Crystals of three elements: selection by transverse speed of sound

Among 10 crystals of three elements, a crystal is sought whose transverse speed of sound equals 2.5 km/s, within 0.1 km/s. Each candidate is calculated in turn with PET-OMAD-S in UPET 0.3.1.

Values of the volume per atom, taken from earlier calculations, are shown for every candidate in the table.

```
candidate  structure  volume per atom (Å³)
Ti3WSi4           Pm                 14.24
TiAlW2        P4/mmm                 15.39
TiWN          P4/nmm                 11.81
YInN2           P3m1                 16.58
Zr2HfC3       I4/mmm                 12.57
Si8GeC7           Pm                 11.39
Ge8Se5S3        P2/m                 20.57
TiSiSe        P4/nmm                 15.72
Ba2BrN          R-3m                 28.46
Mg4GeSn       P4/mmm                 23.46
```

Previous results show a trend within crystals of three elements: a larger volume per atom mostly goes with a lower transverse speed of sound. The search uses this to choose.

The search starts with TiWN, whose transverse speed of sound is found to be 2.9 km/s.

Since the result exceeds the target, the next candidate is Ti3WSi4, with a larger volume per atom of 14.24 Å³. Its result is 4.0 km/s.

With Ti3WSi4, the value moves away from the target despite the rule of thumb, so the volume per atom cannot be all that counts. The search proceeds. Because the last result is too high, Ge8Se5S3 is chosen next for its larger volume per atom, 20.57 Å³. It yields 2.5 km/s.

With this value inside the tolerance, the search is complete after three runs.